From a set of 12 films with (10-10) faces, a crystal with a band gap of 1.231 eV, allowing a deviation of 0.070 eV, is to be found. Each candidate is calculated individually in SIESTA 5.4.2 at the WC level. Values of mean nearest-neighbour distance from earlier calculations are given for each candidate in the following table.

\begin{tabular}{lrrr}
\hline
candidate & crystal structure & film & mean nearest-neighbour distance (Å) \\
\hline
Cd3TeSe2(10-10) & – & 11 Å, Te at the surface & 2.65 \\
Na2LiF3(10-10) & P-3m1 & 5.5 Å & 2.04 \\
Zn3CdO4(10-10) & – & 11 Å, Cd at the surface & 1.98 \\
Ag5Au(10-10) & – & 7 Å, Au at the surface & 2.85 \\
HgS(10-10) & wurtzite & 3.6 Å & 2.48 \\
AlAg5(10-10) & – & 7 Å, Al at the surface & 2.74 \\
NiTe(10-10) & NiAs type & 6.9 Å & 2.58 \\
Ag(10-10) & – & 7 Å, Ag at the surface & 2.84 \\
Cd3Se2S(10-10) & – & 11 Å, S at the surface & 2.54 \\
ZnSnF6(10-10) & R-3 & 7.6 Å & 1.96 \\
CdSn2Te3(10-10) & P-3m1 & 3.9 Å & 2.86 \\
ZrN(10-10) & NiAs type & 11.0 Å & 2.24 \\
\hline
\end{tabular}

The choice of candidates is guided by earlier results for films with (10-10) faces, in which a larger mean nearest-neighbour distance mostly goes with a smaller band gap.

A first calculation is made for Ag5Au(10-10), yielding 0.000 eV. The last result falls short of the target. A candidate with a smaller mean nearest-neighbour distance is therefore calculated: NiTe(10-10) (2.58 Å), which yields 0.000 eV. This result is below the target, so a crystal with a smaller mean nearest-neighbour distance is taken next: ZrN(10-10), whose mean nearest-neighbour distance is 2.24 Å. It gives 0.000 eV. A smaller mean nearest-neighbour distance is sought in the next candidate because the last result lies below the target. This leads to Zn3CdO4(10-10), with 1.98 Å, which gives 0.631 eV. The last result falls short of the target. A candidate with a smaller mean nearest-neighbour distance is therefore calculated: ZnSnF6(10-10) (1.96 Å), which yields 1.731 eV. The search was concluded without a match after five runs. Based on the results obtained and the rule used to guide the search, the sought crystal is expected to have a mean nearest-neighbour distance between 1.96 Å and 1.98 Å, but none of the untried candidates falls within this range. The closest result was obtained for ZnSnF6(10-10), with 1.731 eV.